**Locating the wanted formation energy among crystals that contain aluminium**

Goal: a formation energy of −1.50 eV/atom, within 0.10 eV/atom, among 12 crystals that contain aluminium. One candidate per run, calculated with r2SCAN in VASP. From earlier calculations, the candidates have the following values of mean nearest-neighbour distance:

\begin{tabular}{lrr}
\hline
candidate & structure & mean nearest-neighbour distance (Å) \\
\hline
TaNbAl12W2 & Pmmm & 2.692 \\
Al2Ga3InAs3N3 & P31m & 2.103 \\
Al3GaSb4 & Pmm2 & 2.689 \\
Al2Ga2InP5 & Cm & 2.379 \\
Y3ScAl2N6 & Pmmm & 2.282 \\
Sc3AlO6 & R-3 & 1.990 \\
YAlN2 & P3m1 & 1.978 \\
Al3As2P & Imm2 & 2.401 \\
LaTiAl2O6 & Imm2 & 1.944 \\
AlGaIn2N4 & Cm & 1.965 \\
Al2InSbP2 & Cm & 2.445 \\
Al2Ga5Sb3As4 & R3m & 2.507 \\
\hline
\end{tabular}

For crystals that contain aluminium, the formation energy is mostly higher where the mean nearest-neighbour distance is larger, according to earlier results. The next candidate is chosen on this basis. The search starts with Al3GaSb4, whose formation energy comes out as 0.09 eV/atom. Next, with a smaller mean nearest-neighbour distance: Y3ScAl2N6 (2.282 Å), giving −1.51 eV/atom. This crystal is the match, found after two runs.